### Finding the share of P replaced by As at which B2PN (Cm) attains a chosen lattice parameter c

This section concerns the share of P replaced by As needed for the lattice parameter c of B2PN (Cm) to reach 4.88 Å, within a tolerance of 0.01 Å. I ran GFN1-xTB calculations in tblite at successive settings. Calculations can be carried out only at the following settings: 0, 33.3, 66.7 and 100 %.

I began at 0 % and obtained 4.81 Å.

My first run, at an end of the range of settings, fell short of the target. With every remaining setting on one side of it, I continued with 33.3 % and obtained 4.85 Å.

A linear estimate from the last two runs places the target near 58 %. I therefore ran at 66.7 %, the closest setting available, and obtained 4.89 Å.

This is close enough to 4.88 Å to fall within the tolerance, so no further runs were needed.

For reference, I give every run in the following table, in the order in which it was performed.

| share replaced (%) | c (Å) |
|---|---|
| 0 | 4.81 |
| 33.3 | 4.85 |
| 66.7 | 4.89 |